This search goes through 9 crystals of three elements to find a volume per atom of 14.333 Å³, within 0.800 Å³. We calculate the volume per atom with LDA in VASP for one crystal at a time.

The following table shows the mean atomic mass, known in advance for every candidate.

| candidate | mean atomic mass (u) |
|---|---|
| RbYTe2 (R-3m) | 107.4 |
| TiPbO4 (Cmmm) | 53.2 |
| BiClO (P4/nmm) | 86.8 |
| Sc2InN3 (P-3m1) | 41.1 |
| TbNiSb (half-Heusler) | 113.1 |
| B6Sb5P (P3m1) | 58.7 |
| LiCo6P4 (P-6m2) | 44.0 |
| LiRu6P4 (P-6m2) | 67.0 |
| Ba3SnO (Pm-3m) | 109.3 |

Earlier results for crystals of three elements show that those with a higher mean atomic mass mostly have a larger volume per atom, and this guides the choice of the next candidate. The search starts with RbYTe2, whose volume per atom comes out as 34.695 Å³. Too high, so we pick a crystal with a lower mean atomic mass, namely Sc2InN3 at 41.1 u. It yields 11.372 Å³. A linear estimate from the last two results points to a mean atomic mass near 49.5 u. The closest remaining candidate is TiPbO4 (53.2 u), which yields 11.887 Å³. The result lies below the target. We therefore turn to B6Sb5P, whose mean atomic mass of 58.7 u is higher, and obtain 16.590 Å³. The results collected so far and the rule behind the search point to a mean atomic mass between 53.2 u and 58.7 u. The untried candidates do not reach into this window, so the search closes without a find. Of the crystals computed, B6Sb5P comes closest, with 16.590 Å³.